Tuning the ionisation energy of GaInAsP (Cm) by thickness of a film with (010) faces

Target: an ionisation energy of 5.143 eV for GaInAsP (Cm), within 0.007 eV. Variable: thickness of a film with (010) faces. Method: PBEsol in the unnamed code. The calculations can be done at 4.1, 6.1, 8.1 and 10.2 Å and at no other setting.

The search begins at 4.1 Å, with a result of 5.304 eV. A value that is too high at an end setting leaves one direction open. The search takes that direction. 6.1 Å gives 5.144 eV. This lies within the tolerance. The search ends.